At what share of In replaced by Pb does the lattice parameter c of InO (I4/mmm) reach 9.99 Å, within 0.02 Å? We answer this with r2SCAN+rVV10 calculations in the unnamed code. Pick from 0, 5.56, 10 and 25 %. Those are the only settings we can run.

First run: at 0 %, we get 9.49 Å. The first run sat at one end of the settings, and the value was too low. There is nowhere to go but the other way. So the next run uses 10 %, which gives 9.71 Å.

Using a straight line through the last two runs, we expect the target near 22.7 %. The closest setting is 25 %, and it gives 9.98 Å. Good, that is within the tolerance. No more runs are needed.